For PtSn (NiAs type), we searched for the strain along [11-20] under uniaxial stress that brings the volume per atom to 20.923 Å³, allowing a deviation of 0.007 Å³, using PBE as implemented in the unnamed plane-wave code. Runs are available at -2, -1, 0, +1 and +2 % and at no other settings.

A first run at 0 % returns 20.882 Å³.

The value so far is too low. Since stretching a crystal usually gives it more volume, the next run moved to +1 %, which gave 20.919 Å³. The result falls within the tolerance, so this setting is the one we keep.